Question: at which share of Se replaced by S does the mean nearest-neighbour distance of Zn3CdTeSe3 (Pmm2) reach 2.457 Å, within 0.004 Å? I answer it with PBE calculations in VASP. I can only run the calculations at 0, 33.3, 66.7, 83.3 and 100 %.

The first setting I try is 66.7 %. Result: 2.467 Å. Too high, and the direction is unknown after one run. Second run at 33.3 %: 2.478 Å. The linear estimate from the last two runs is about 97 %. Nearest setting available: 100 %. Result: 2.446 Å. Drawing a straight line through the last two results, I expect the target near 77 %. I run the closest setting, 83.3 %, and get 2.455 Å. The result matches the target of 2.457 Å closely enough, so I end the search.

Table of all runs so far, in the order made:

| share replaced (%) | mean nearest-neighbour distance (Å) |
|---|---|
| 66.7 | 2.467 |
| 33.3 | 2.478 |
| 100 | 2.446 |
| 83.3 | 2.455 |